The strain along [100] under uniaxial stress at which WSnO5 (Pm) reaches a given uniaxial stress

The runs below search for the strain along [100] under uniaxial stress that gives WSnO5 (Pm) a uniaxial stress of 2.02 GPa, allowing 0.50 GPa either way. They were done with SevenNet-0 in SevenNet. Within this data set, results can only be looked up at -2.4, -1.2, +1.2 and +2.4 %.

At −1.2 %, the first calculation gives −2.64 GPa.

The current value is too low, and more stretching needs more tensile stress. The search therefore moves to +1.2 %, which gives 1.87 GPa. This meets the target of 2.02 GPa within the tolerance. The search took two runs in total.